Consider SiO2 (P6_222). Calculations with PBE in VASP 6.6.1 are used to find the biaxial strain in the (10-10) plane at which its in-plane stress equals 5.85 GPa, to within 0.60 GPa. We are restricted to the settings -3, -1.5, +1.5 and +3 %, and no other runs can be performed.

Our first run is made at +1.5 %, and it gives 3.11 GPa. So far the value is too low. Since more stretching needs more tensile stress, the next setting should lie on the side that corrects this, and we therefore try +3 %, which gives 6.16 GPa. The result lies within the tolerance, and the search for 5.85 GPa is complete after two runs. An interpolation between the runs places the exact value of 5.85 GPa at about +2.85 %.